**Searching crystals that contain manganese for a chosen density of states near the Fermi level**

This entry searches 10 crystals that contain manganese for a density of states near the Fermi level of 0.510 states/eV per atom. A deviation of 0.020 states/eV per atom is accepted. Each candidate is calculated in turn with revTPSS in VASP 6.6.1. The volume per atom of every candidate is known from earlier calculations. It is listed below.

```json
[
  {"candidate": "Mn2FeSnC", "structure": "P4/mmm", "volume per atom (Å³)": 11.331},
  {"candidate": "MnAg3", "structure": "Cu3Au type", "volume per atom (Å³)": 16.441},
  {"candidate": "MnFeNiPd", "structure": "P4mm", "volume per atom (Å³)": 12.550},
  {"candidate": "MnCoTe", "structure": "half-Heusler", "volume per atom (Å³)": 16.048},
  {"candidate": "MnCu3", "structure": "Cu3Au type", "volume per atom (Å³)": 11.978},
  {"candidate": "MnBi", "structure": "NiAs type", "volume per atom (Å³)": 22.182},
  {"candidate": "MnZnTeSe", "structure": "P3m1", "volume per atom (Å³)": 20.963},
  {"candidate": "MnAu3", "structure": "Cu3Au type", "volume per atom (Å³)": 16.605},
  {"candidate": "MnMo", "structure": "CsCl type", "volume per atom (Å³)": 13.000},
  {"candidate": "MnFeNiPt", "structure": "P4mm", "volume per atom (Å³)": 12.623}
]
```

Earlier results for crystals that contain manganese show a trend. Those with a larger volume per atom mostly have a lower density of states near the Fermi level. This guides the choice of candidate.

First, MnCu3 is calculated. It gives 0.621 states/eV per atom. This is above the target. The next candidate should have a larger volume per atom. The choice is MnMo (13.000 Å³), which gives 1.333 states/eV per atom. The result for MnMo moved away from the target. This runs against the rule of thumb. So the volume per atom is not all that counts. The search goes on. Since the value exceeds the target, I took MnBi, whose volume per atom is larger at 22.182 Å³. The result was 0.447 states/eV per atom. The last two results, joined by a straight line, suggest a volume per atom of about 21.529 Å³. Among those left, MnZnTeSe (20.963 Å³) is closest, and it gives 0.284 states/eV per atom. The step to MnZnTeSe went the wrong way. The rule of thumb does not always hold. The volume per atom is one factor among others. A result that is too low calls for a smaller volume per atom. The candidate MnAu3 has 16.605 Å³. It yields 0.495 states/eV per atom. This is the crystal sought. The search stops after five runs.